Locating a target lattice parameter a within a set of crystals with the Heusler structure

The aim was to identify, among 16 crystals with the Heusler structure, a crystal whose lattice parameter a is 6.2834 Å to within 0.0700 Å, with each candidate calculated in turn by PBEsol in VASP.

The previously known mean atomic masses of the candidates are collected in the following table.

```
candidate	mean atomic mass (u)
Ni2RuGe	72.77
Mn2ReSi	81.04
TaAlRu2	102.52
AlGaRu2	74.71
NbGaNi2	70.00
AlOs2W	147.82
LiAl2Pt	64.00
CrBe2Co	32.24
Y2AgAu	120.66
Ca2LiGa	39.20
SrCdHg2	150.30
HfInAu2	171.81
LiLu2Pt	137.99
LiCu2Ge	51.67
TiTaFe2	85.13
FeCo2Ge	61.59
```

For crystals with the Heusler structure, earlier results indicate that the lattice parameter a is mostly larger where the mean atomic mass is higher. We use this to guide the choice.

We began with CrBe2Co, whose lattice parameter a comes out as 5.2916 Å. With the result below the target, we turned to TaAlRu2, whose mean atomic mass of 102.52 u is higher, and found 6.1245 Å. On a linear estimate from the two most recent results, the target corresponds to a mean atomic mass near 115.93 u. The closest remaining candidate is Y2AgAu, at 120.66 u. Its result is 7.1216 Å. The search therefore concludes without finding a suitable crystal. According to the guiding rule and the values obtained so far, the mean atomic mass of the wanted crystal should lie between 102.52 u and 120.66 u, but every untried candidate lies outside this window. The nearest value, 6.1245 Å, was found for TaAlRu2.